Goal: find the pressure that brings the entropy at 298 K of Ru (hcp) to 26.6 J/(K·mol of atoms) within 0.1 J/(K·mol of atoms), using PBEsol calculations in VASP. Runs are available only at 0, 3, 6 and 9 GPa.

At 0 GPa the result is 27.4 J/(K·mol of atoms). The first run was at the end of the setting range, and its value was too high. With only one direction left, I moved to 3 GPa, which gave 27.0 J/(K·mol of atoms). A straight line through the last two runs reaches the target at about 6.0 GPa. The nearest available setting is 6 GPa, which gives 26.6 J/(K·mol of atoms). This is close enough to the target of 26.6 J/(K·mol of atoms), and the search ends after three runs.